Which of 13 crystals that contain antimony has a band gap of 0.456 eV, within 0.040 eV? The band gap is calculated with PBEsol+D3(BJ) in SIESTA 5.4.2, one candidate at a time.

Each candidate's mean nearest-neighbour distance, known from earlier calculations, is given in the following table.

\begin{tabular}{lr}
\hline
candidate & mean nearest-neighbour distance (Å) \\
\hline
Al4InSb2As3 (Cm) & 2.5063 \\
InBSbP (R3m) & 2.1862 \\
GaIn4Sb2P3 (Cm) & 2.5241 \\
BaSrAgSbO6 (I-4) & 2.1379 \\
Al3Sb2As (I-4m2) & 2.5661 \\
In4BiSbP2 (Pmm2) & 2.6437 \\
Ga7Sb4P3 (Imm2) & 2.4891 \\
AlBSbP (R3m) & 2.1457 \\
GaBSbP (R3m) & 2.1349 \\
In4Sb2AsP (Pm) & 2.6300 \\
In6Sb5As (P3m1) & 2.7591 \\
Al5SbAs4 (R3m) & 2.4692 \\
In5Sb2As3 (Cm) & 2.6623 \\
\hline
\end{tabular}

The choice is guided by earlier results for crystals that contain antimony: those with a larger mean nearest-neighbour distance mostly have a smaller band gap.

AlBSbP is the first candidate. Its band gap is 0.657 eV. Since the result is too high, InBSbP is chosen for its larger mean nearest-neighbour distance (2.1862 Å). It gives 0.478 eV. This matches the target of 0.456 eV within the tolerance, and after two runs the crystal sought has been found.